At which strain along [11-20] under uniaxial stress does the uniaxial stress of SiC (P3m1) reach −7.11 GPa, within 0.70 GPa? This section answers the question with PET-MAD-S 1.6 calculations in UPET. Calculations are available only at -1.6, -0.8, +0.8 and +1.6 %.

A first calculation at +0.8 % yields 3.30 GPa. So far the value is too high. It is known that more stretching needs more tensile stress. The next run accordingly used −0.8 % and obtained −3.52 GPa. A straight line through the last two runs reaches the target at about −1.64 %. The nearest available setting is −1.6 %, which gives −7.12 GPa. This lies within the tolerance, and the search ends after three runs.